### The minimum optical phonon frequency of crystals of space group R3m and the search for a given value

Using PET-OMat-S in UPET 0.3.1, I calculated the minimum optical phonon frequency for one candidate at a time, to find which of 11 crystals of space group R3m reaches 98.99 cm⁻¹ within 3.00 cm⁻¹. Earlier calculations provide the bulk modulus for all of the candidates, which I list here.

```
candidate   bulk modulus (GPa)
Ge7Sn3                      47
Au3Pt4                     189
Al5SbAs3P                   64
LiYTe2                      19
AlIn2As2P5                  55
CuAgBr2                     34
ScAlIn2N4                  186
GaBP2                      104
Ga5SbAs3P                   57
Zr2Hf2CN3                  236
B5SbAs3P                   124
```

In earlier results for crystals of space group R3m, the bulk moduli and minimum optical phonon frequencies mostly rise together, a higher bulk modulus going with a higher minimum optical phonon frequency. I used this when choosing among the candidates.

The first calculation, for AlIn2As2P5, gave 41.02 cm⁻¹. The result being too low, the next candidate was ScAlIn2N4, which has a higher bulk modulus (186 GPa). It gave 97.34 cm⁻¹. That result identifies the crystal I was looking for, and no further candidates were examined.